I want the formation energy of CaY2Te4 (P2/m) to come to -1.5912 eV/atom, within 0.0200 eV/atom, and I search for the share of Te replaced by Se that achieves this with PBEsol calculations in Quantum ESPRESSO 7.5. For this exercise, runs are possible at 0, 25, 50, 75 and 100 % only.

Starting at 0 %, I obtain -1.4741 eV/atom. Because the first setting was already the last one available in its direction, a value that is too high leaves me with one side to search. I pick 25 % and obtain -1.5836 eV/atom. That is close enough to -1.5912 eV/atom, and the search ends.